The search covers 12 crystals that contain bismuth. The goal is a band gap of 0.563 eV, within 0.100 eV. One by one, candidates get an r2SCAN+D3(BJ) calculation in GPAW. A separate method, PBE+D3(BJ), was used earlier to relax the crystal structures. Here are the candidates with their mean atomic mass, which is already known.

| candidate | structure | mean atomic mass (u) |
|---|---|---|
| AuBiCl4 | C2/m | 91.29 |
| BiI3 | R-3 | 147.42 |
| Cu2BiSbTe4 | P2_1/m | 121.03 |
| BiBrO | P4/nmm | 101.63 |
| Bi2S3 | C2/m | 102.83 |
| Bi3SbTe6 | Pm | 151.43 |
| Bi2Te2Se | R3m | 150.43 |
| BiI | zinc blende | 167.94 |
| InBiTeSe2 | R3m | 121.87 |
| LiBiBr4 | C2/m | 89.26 |
| BiSbBr6 | C2 | 101.27 |
| BiClO | P4/nmm | 86.81 |

The choice follows a trend seen in earlier results for crystals that contain bismuth. In these crystals, the band gap mostly falls as the mean atomic mass rises. A higher mean atomic mass usually means a smaller band gap.

First up is LiBiBr4, with a band gap of 2.754 eV.

Too high. BiI3 has a higher mean atomic mass, namely 147.42 u, so it comes next. It gives 2.683 eV.

That is too high. So the next crystal should have a higher mean atomic mass. We pick Bi3SbTe6, with 151.43 u. It gives 0.449 eV.

That falls short. Next is Bi2Te2Se, whose mean atomic mass is lower at 150.43 u. The calculation yields 0.590 eV.

So the search has found its crystal. It took four runs.